Tuning the mean nearest-neighbour distance of YNiSb (half-Heusler) through the strain along [001] under uniaxial stress

We searched for the strain along [001] under uniaxial stress that gave YNiSb (half-Heusler) a mean nearest-neighbour distance of 2.7425 Å, within 0.0010 Å. The calculations used PET-OMat-S in UPET. We could run the calculations at -1.5, 0, +1.5 and +3 % and at no other settings.

A first run at +3 % came out at 2.7698 Å. Stretching a crystal usually moves its atoms apart. The value so far was too high, so this fixed the side to search. We ran +1.5 % and obtained 2.7604 Å. We drew a straight line through the last two results. It hit the target near −1.4 %. We ran the closest setting, −1.5 %, and got 2.7429 Å. That met the tolerance. The search was over after three runs.

The table shows each run in turn, from the first to the last.

```
strain (%)  mean nearest-neighbour distance (Å)
3                                        2.7698
1.5                                      2.7604
−1.5                                     2.7429
```